I am looking for a crystal among 9 crystals of space group P-6m2 that contain carbon whose density is 11.46 g/cm³, give or take 0.30 g/cm³. Each candidate is calculated separately with LDA in Quantum ESPRESSO 7.5.

The mean atomic mass of each candidate is known in advance, as listed here.

```
candidate  mean atomic mass (u)
TaNbC2                       74
Nb4CN3                       53
Na2Hg2CS                     82
Al2CO                        20
MnNi3B2C2                    35
GeSiC2                       31
WBC                          69
MnPd3B2C2                    52
ZrTiC2                       41
```

I picked the candidate using earlier results for crystals of space group P-6m2 that contain carbon, where the density is mostly higher when the mean atomic mass is higher.

For GeSiC2, the first candidate, I get 3.62 g/cm³. Below the target, so next comes TaNbC2, whose mean atomic mass is higher at 74 u. It gives 11.51 g/cm³. That matches the target of 11.46 g/cm³, and the search ends after two runs.